### Finding the pressure that gives GaB2PN2 (P3m1) the wanted band gap

For GaB2PN2 (P3m1), we look for the pressure at which the band gap comes to 0.427 eV, allowing 0.010 eV either way. We use PBEsol in SIESTA 5.4.2 for each calculation. Only the settings 0, 5, 10 and 15 GPa can be used for the runs, so we have to pick from this list.

For a start, we try 0 GPa, which gives 0.594 eV. Here is what we know so far: the first run used the end of the range, and its value is too high. The remaining settings all lie on one side of it. Trying 10 GPa next, we get 0.425 eV. With 0.425 eV at 10 GPa, we have reached the target of 0.427 eV, after two runs.